At which biaxial strain in the (001) plane does the mean nearest-neighbour distance of WO3 (ReO3 type) reach 1.9024 Å, within 0.0020 Å? Calculations with PBE in GPAW answer this. The choice is limited to -1.5, -0.75, 0, +0.75 and +1.5 %, since runs are possible only there.

The first result, at 0 %, is 1.9137 Å.

So far the result is too high, and stretching a crystal usually moves its atoms apart. The search therefore continues with -1.5 %, giving 1.8932 Å.

Through the last two results, a straight line meets the target at about -0.83 %, so the next run is at -0.75 %. It gives 1.9035 Å.

This is within the tolerance, so the search ends after three runs.

For reference, the runs are listed below in the order they were made.

| strain (%) | mean nearest-neighbour distance (Å) |
|---|---|
| 0 | 1.9137 |
| -1.5 | 1.8932 |
| -0.75 | 1.9035 |